**Finding a given maximum zone-centre phonon frequency without LO shift among crystals that contain scandium**

Goal: a maximum zone-centre phonon frequency without LO shift of 470.91 cm⁻¹, within 20.00 cm⁻¹, among 13 crystals that contain scandium. Method PET-OMat-S, program UPET 0.3.1, one crystal per run.

Listed below: candidates and mean atomic mass (known beforehand).

```
candidate,structure,mean atomic mass (u)
YScN2,P-3m1,40.47
ScInPN,P3m1,51.19
YSc8Ga2BiN12,C2/m,40.21
ScAlP2,R3m,33.47
Sc2InN3,I4/mmm,41.13
Sc3AlN4,Pmmm,27.23
YSc2InN4,P1,43.71
ScAl2N3,P3m1,23.49
ScZn3C2,P6/mmm,44.19
Y3Sc4AlN8,Pmmm,36.60
Sc2Sn2Se5,Cm,80.24
MgSc4MnSe8,F-43m,63.63
Sc2InN3,Immm,41.13
```

The choice of candidates relies on earlier results for crystals that contain scandium, in which a higher mean atomic mass has mostly come with a lower maximum zone-centre phonon frequency without LO shift.

1. Run 1, ScAl2N3: maximum zone-centre phonon frequency without LO shift 755.40 cm⁻¹.
2. Above target, so higher mean atomic mass next: ScInPN, mean atomic mass 51.19 u, gives 456.67 cm⁻¹.

That meets the target of 470.91 cm⁻¹, so this crystal is the one looked for. Stopped after two runs.